## The biaxial strain in the (11-20) plane at which TiNbCrN3 (P3m1) reaches a chosen mean nearest-neighbour distance

The question was at which biaxial strain in the (11-20) plane the mean nearest-neighbour distance of TiNbCrN3 (P3m1) comes to 2.0908 Å, within 0.0006 Å. I answered it by calculations with PBEsol in VASP 6.6.1. Please keep in mind that the runs are restricted to -2, -1, 0, +1 and +2 %.

The calculation at 0 %, the first of the series, gave 2.0872 Å. With the result too low, I relied on the fact that stretching a crystal usually moves its atoms apart. That points towards +2 %, which gave 2.0905 Å. With this result the target is met within the tolerance, after two runs.